We look for the share of As replaced by P that brings the band gap of Al3Ga2InAs6 (Cm) to 1.339 eV, within 0.010 eV, using PBEsol calculations in the unnamed code. The accessible settings are limited to 0, 16.7, 66.7, 83.3 and 100 %.

At 100 % the first run gives 1.370 eV. An extreme setting was tried first, and its value is too high. The search therefore moves to the remaining side, starting with 66.7 %, which yields 1.202 eV. The runs at 66.7 % and 100 % bracket the target. A run at 83.3 %, between them, gives 1.343 eV. The result is close enough to 1.339 eV, and the search is complete after three runs.